Picking one of the crystals that contain nitrogen by its density

The question was which of 11 crystals that contain nitrogen had a density of 7.91 g/cm³, within 0.20 g/cm³. We calculated the density one candidate at a time, with TPSS in VASP 6.6.1. The mean atomic mass did not need calculating. It was known for all candidates, as follows.

```
candidate  structure  mean atomic mass (u)
ZnGeN2          P3m1                    42
LaTaCd2N4      I-4m2                    75
CeN        rock salt                    77
B2SbN            R3m                    39
AlIn3B2N6       P31m                    40
TaNbVN3           P3                    61
AlN        NiAs type                    20
ZrMoN2          P312                    54
ZrHf3N2         Amm2                   109
GaAlN2         P-4m2                    31
ZnSiN2          R-3m                    30
```

For crystals that contain nitrogen, earlier data linked mean atomic mass and density. A higher mean atomic mass mostly came with a higher density. That guided which candidate we tried.

We started with B2SbN. It gave 5.37 g/cm³.

Below the target. A crystal with a higher mean atomic mass was needed. We took TaNbVN3 (61 u), which gave 9.24 g/cm³.

The linear estimate gave a mean atomic mass of about 53 u. ZrMoN2, at 54 u, was the nearest candidate left. Its result was 8.01 g/cm³.

That was within the tolerance, so this crystal was the one sought. No more crystals were tried.